# Crystals that contain scandium: search for a prescribed effective hole mass

This section describes a search among 15 crystals that contain scandium for one whose effective hole mass equals 0.41 mₑ, within 0.07 mₑ. Each candidate is calculated individually with r2SCAN in GPAW.

Values of the band gap from earlier calculations are available for each candidate and are shown in the table below.

| candidate | structure | band gap (eV) |
|---|---|---|
| ScTaVAlO8 | I-4 | 2.623 |
| Sc2Si2O7 | Fd-3m | 4.314 |
| Li2ScSbS4 | C2/m | 1.325 |
| Sc3Al2InN6 | C2 | 1.740 |
| ScTaPb2O6 | Fm-3m | 3.038 |
| ScAlGaInAs4 | Pm | 0.996 |
| YScO3 | P3m1 | 4.129 |
| ScAlTl2F8 | I4/mmm | 4.775 |
| ScAg3Cl4F2 | I4/mmm | 3.021 |
| Y6ScAlN8 | P2/m | 0.613 |
| LaLuSc2O6 | P-3m1 | 3.546 |
| ScAlSi2O7 | C2 | 5.150 |
| LuScB2S6 | R-3 | 1.978 |
| Sc5InN6 | Cmmm | 0.741 |
| YScAlN3 | C2/m | 0.767 |

Earlier results for crystals that contain scandium show that those with a larger band gap mostly have a larger effective hole mass. This relation is used to guide the choice of candidates. For YScO3, the first crystal considered, the calculation gives 0.95 mₑ. As the result is too high, a candidate with a smaller band gap is taken next. For ScAg3Cl4F2 (3.021 eV), the calculation gives 2.16 mₑ. For ScAg3Cl4F2, the value departs from the target rather than approaching it. This indicates that other factors besides the band gap play a role. The search goes on. Since the result exceeds the target, the next candidate should have a smaller band gap. Y6ScAlN8, at 0.613 eV, is selected and yields 0.40 mₑ. This crystal is therefore the one sought, and the search ends after three runs.